### A crystal with a chosen effective hole mass from among crystals of four elements

The question here is which of 12 crystals of four elements has an effective hole mass of 0.711 mₑ, within 0.060 mₑ. The effective hole mass is calculated with mBJ in VASP, for one candidate at a time. Before these calculations were made, the structures had been relaxed with a different method, r2SCAN.

The table below gives the band gap of every candidate, taken from earlier calculations.

\begin{tabular}{lr}
\hline
candidate & band gap (eV) \\
\hline
Ag2GePbSe4 (Ama2) & 1.4 \\
LaY2AlO6 (Cmc2\_1) & 5.2 \\
In6SbAsP4 (Cm) & 0.9 \\
HfSi2GeO8 (P-1) & 4.6 \\
Sc6AlIn3N10 (Amm2) & 1.3 \\
MgSc4ZnS8 (F-43m) & 2.1 \\
Al2GaB2As5 (Imm2) & 1.0 \\
Al8Sb3As2P3 (Pm) & 1.3 \\
MgZnCdO3 (Cmc2\_1) & 2.7 \\
Sc2Al3InN6 (Amm2) & 2.5 \\
Sc2AlBiO6 (P-6m2) & 2.6 \\
Sc6AlGa3N10 (Amm2) & 1.4 \\
\hline
\end{tabular}

The candidates are chosen with a rule drawn from earlier results for crystals of four elements, in which those with a larger band gap have mostly shown a larger effective hole mass. A first calculation, for LaY2AlO6, gives 2.342 mₑ. Since the result exceeds the target, we turn to a smaller band gap and take MgSc4ZnS8, with 2.1 eV, which gives 0.671 mₑ. This meets the target 0.711 mₑ within the tolerance, and the search among the crystals concludes after two runs.